# Which of the crystals that contain calcium has the mean nearest-neighbour distance we want?

Using revPBE+D3(BJ) in CP2K, I calculate the mean nearest-neighbour distance of 12 crystals that contain calcium one by one until one comes to 2.69 Å, within 0.02 Å. For each candidate I already have the mean atomic mass, shown in the table below.

```
candidate      structure  mean atomic mass (u)
CaGe2Sn2           P-3m1                  84.6
Ca4SbBr2N          I-4m2                  57.0
Na2CaOF2          P4/mmm                  23.3
CaS            rock salt                  36.1
CaF2            fluorite                  26.0
CaTl2Si2            P4mm                 101.0
Ca12BiSb3P2O3       Fmm2                  55.5
Ca5ZnO6             P2/m                  30.1
Ba3Ca3InBiO2       P-4m2                  88.8
SrCa              P4/mmm                  63.8
BaCa2PbO          P4/mmm                  88.1
Ba3Ca3AlBiO2       P-4m2                  80.0
```

To pick candidates, I rely on what earlier results show for crystals that contain calcium: those with a higher mean atomic mass mostly have a larger mean nearest-neighbour distance.

Starting with Ca12BiSb3P2O3, I find 2.59 Å. Too low. The next candidate should have a higher mean atomic mass, so I pick SrCa (63.8 u), which gives 4.03 Å. I draw a straight line through the last two points and read off a mean atomic mass of about 56.1 u. Among those left, Ca4SbBr2N (57.0 u) is nearest, and I get 2.69 Å. That fits 2.69 Å within the tolerance, and the search ends after three runs.